The question was which of 12 films that contain mercury would reach an electron affinity of 3.323 eV, to within 0.030 eV. To answer it, the electron affinity was calculated for one candidate after another with PBE, using GPAW. The atomic positions and cell shapes came from an earlier relaxation with PBEsol. The following table gives the band gap of the candidates, which had been calculated earlier.

\begin{tabular}{lrrr}
\hline
candidate & crystal structure & film & band gap (eV) \\
\hline
Hg2TeSe(11-20) & R3m & 11.2 Å & 0.4 \\
Hg2SeS(010) & Cm & 4.3 Å & 1.6 \\
MgHg2Te2S(100) & Imm2 & 6.7 Å & 0.7 \\
MgZnHgTe3(100) & Imm2 & 8.9 Å & 1.4 \\
Mg2HgTe2Se(100) & Imm2 & 9.0 Å & 1.6 \\
Hg3SeS2(100) & I-4m2 & 8.4 Å & 0.7 \\
Cd2HgTe2Se(11-20) & P3m1 & 4.5 Å & 1.9 \\
HgSnN2(11-20) & R3m & 3.6 Å & 0.9 \\
Hg3Te2Se(11-20) & P3m1 & 9.1 Å & 0.7 \\
Cd4HgTe5(100) & Imm2 & 9.2 Å & 1.3 \\
ZnHgSe2(11-20) & P3m1 & 6.2 Å & 1.6 \\
MnHgTe2(11-20) & R3m & 4.5 Å & 0.3 \\
\hline
\end{tabular}

Among films that contain mercury, a larger band gap had mostly come with a smaller electron affinity in earlier results, so this trend was followed when picking candidates.

1. First, Hg2SeS(010) was calculated, giving an electron affinity of 3.788 eV.
2. Because the result was too high, the search turned to a larger band gap. Cd2HgTe2Se(11-20), with a band gap of 1.9 eV, gave 3.309 eV.

This crystal was therefore the one sought, found after two runs.